MgGa4CdO8 (F-43m): formation energy against share of Ga replaced by Al

We look for the share of Ga replaced by Al that brings the formation energy of MgGa4CdO8 (F-43m) to −2.132 eV/atom. A deviation of 0.040 eV/atom is allowed. The method is SevenNet-0, in SevenNet 0.13.0. We can run the calculation at 0, 25, 50, 75 and 100 % only.

First run: 75 %. Result: −2.517 eV/atom. This is too low. One run does not show which way to go. So a second run is made at 50 %. It gives −2.312 eV/atom. Draw a straight line through the last two results. It meets the target near 28 %. So the next run is at 25 %, which gives −2.107 eV/atom. This meets the target −2.132 eV/atom. No further runs are needed.